You want to know what biaxial strain in the (001) plane brings the mean nearest-neighbour distance of Si4SnC5 (Imm2) to 1.905 Å, give or take 0.001 Å. I find out with PBEsol in VASP. I can run the calculations at -1, -0.5, 0, +0.5 and +1 % and at no other settings.

Starting at +1 %, I get a value of 1.913 Å. The value so far is too high. Since stretching a crystal usually moves its atoms apart, I move to 0 %, which gives 1.905 Å. That result is close enough to 1.905 Å, and the search ends after two runs.